Searching films with (11-20) faces for a target ionisation energy

There are 8 films with (11-20) faces to choose from. We want one with an ionisation energy of 5.68 eV, give or take 0.06 eV. Each candidate is calculated in turn with HSE06 in VASP 6.6.1. The crystal structures were relaxed beforehand with a different method, PBE. Earlier calculations supply one number per candidate: its band gap. The table gives these numbers.

```
candidate          crystal structure   film  band gap (eV)
LuYSe2F2(11-20)                 R-3m  4.0 Å          3.708
Al2InSb2As(11-20)               P3m1  6.6 Å          0.775
Cd2SeS(11-20)                   P3m1  6.4 Å          2.770
MgPbSeS(11-20)                   R3m  6.1 Å          1.397
In3SbP2(11-20)                  P3m1  8.7 Å          1.544
CaMg2Bi2(11-20)                P-3m1  4.8 Å          1.707
Al3AsP2(11-20)                  P3m1  7.9 Å          2.004
ScAgS2(11-20)                    R3m  3.8 Å          3.094
```

A rule of thumb guides the next pick. In earlier results for films with (11-20) faces, those with a larger band gap mostly have a higher ionisation energy.

1. We start with LuYSe2F2(11-20). The result is 6.97 eV.
2. That is too high. So the next crystal should have a smaller band gap. We pick CaMg2Bi2(11-20), with 1.707 eV. It gives 4.81 eV.
3. A straight line through the last two results puts the target at a band gap of about 2.513 eV. Of the crystals left, Cd2SeS(11-20) comes closest, at 2.770 eV. It gives 6.54 eV.
4. Fitting a straight line to the last two results gives a band gap of about 2.242 eV. So Al3AsP2(11-20) is next, at 2.004 eV. Its result is 6.08 eV.

The search ends here without a match. Going by the results so far and the rule behind the search, the wanted crystal should have a band gap between 1.707 eV and 2.004 eV. None of the untried candidates falls in that range. The closest result came from Al3AsP2(11-20), at 6.08 eV.